The aim here is to find the biaxial strain in the (0001) plane at which TiMo3S8 (P-6m2) has a mean nearest-neighbour distance of 2.383 Å, to within 0.001 Å, using r2SCAN+D3(BJ) in VASP. We can run calculations at -3, -2, -1 and 0 %, and at no other settings.

At -1 %, the starting point, the result is 2.398 Å. So far the value is too high. Since stretching a crystal usually moves its atoms apart, the next run moves to the side that this points to, with -3 %, and gives 2.383 Å. The result falls within the tolerance, which completes the search in two runs.